Calculations with PBEsol in VASP are used to determine the pressure at which the lattice parameter a of In2Ni3Cu (P-6m2) equals 4.266 Å, within a tolerance of 0.005 Å. Only the settings 0, 3, 6 and 12 GPa can be used in the calculations.

Starting at 6 GPa, the value comes out as 4.220 Å.

It is known that pressure usually shortens the lattice parameters. With the present value too low, the search therefore continues with 0 GPa, and the result is 4.269 Å. This result lies within the tolerance of the target, and the search ends here.